# Which of the films with (100) faces that contain germanium meets a target work function

To find a work function of 4.28 eV, within 0.03 eV, among 12 films with (100) faces that contain germanium, we evaluate the candidates one at a time with r2SCAN in the unnamed plane-wave code. Previous calculations fix the mean nearest-neighbour distance of every candidate. The table below gathers these results.

| candidate | crystal structure | film | mean nearest-neighbour distance (Å) |
|---|---|---|---|
| GeSn2C(100) | Pmn2_1 | 5.8 Å | 2.29 |
| TiTaSi2Ge2(100) | C2 | 6.4 Å | 2.56 |
| BaIrGe(100) | P4/nmm | 10.5 Å | 2.67 |
| ZrPtGe2(100) | Pmn2_1 | 8.1 Å | 2.58 |
| WGe2(100) | I4/mmm | 5.0 Å | 2.54 |
| WSiGe(100) | I4mm | 8.1 Å | 2.58 |
| IrGeP(100) | Pmn2_1 | 10.1 Å | 2.34 |
| Ti2NiIrGe2(100) | Pmn2_1 | 5.8 Å | 2.45 |
| YNi2Ge2(100) | I4/mmm | 8.1 Å | 2.43 |
| TiGe2(100) | Fddd | 3.7 Å | 2.52 |
| Si2Ge3C(100) | Imm2 | 5.5 Å | 2.06 |
| LuNi2Ge2(100) | I4/mmm | 6.0 Å | 2.41 |

Among films with (100) faces that contain germanium, a larger mean nearest-neighbour distance mostly goes with a smaller work function, as earlier results show. The search uses this to pick candidates. We begin with WGe2(100) and obtain 4.82 eV. Too high, so we pick a crystal with a larger mean nearest-neighbour distance. The choice is BaIrGe(100), at 2.67 Å, which gives 2.50 eV. The last two results, joined by a straight line, reach the target at a mean nearest-neighbour distance of about 2.57 Å. Next comes TiTaSi2Ge2(100), the closest left at 2.56 Å, which gives 4.27 eV. This meets the target of 4.28 eV, so this crystal is the one sought.